Which of these 17 crystals that contain yttrium has a transverse speed of sound of 2.52 km/s, within 0.10 km/s? We calculate the transverse speed of sound one candidate at a time, using PET-MAD-S 1.6+D3(BJ) in UPET 0.3.1.

Candidates and their known mean atomic mass:

| candidate | mean atomic mass (u) |
|---|---|
| Y2AlGa3In2N8 (Pm) | 47 |
| Y2ScInN4 (I-4m2) | 49 |
| YSc2Al3N6 (P2/m) | 29 |
| Y2Sc3Al2N7 (R3m) | 33 |
| YSc3Al4N8 (R-3m) | 28 |
| Y2Sc2InN5 (C2/m) | 45 |
| YSc4AlN6 (Pm) | 32 |
| YScGaN3 (Pmmm) | 41 |
| YSc2InN4 (R-3m) | 44 |
| YSc5N6 (P2/m) | 33 |
| YInN2 (R3m) | 58 |
| YSc4Al4GaN10 (C2) | 29 |
| Y2Sc5N7 (C2/m) | 36 |
| YGa2N3 (P-3m1) | 45 |
| YAlGa3In3N8 (Pm) | 49 |
| Li2LuYF8 (I-4) | 36 |
| YGa4InN6 (Cm) | 47 |

Earlier results for crystals that contain yttrium show that a higher mean atomic mass mostly goes with a lower transverse speed of sound. This guides the choice. We start with YGa2N3. Result: 3.85 km/s. Too high. We choose YInN2, with a higher mean atomic mass of 58 u. It gives 2.52 km/s. That matches the target of 2.52 km/s. This is the crystal sought.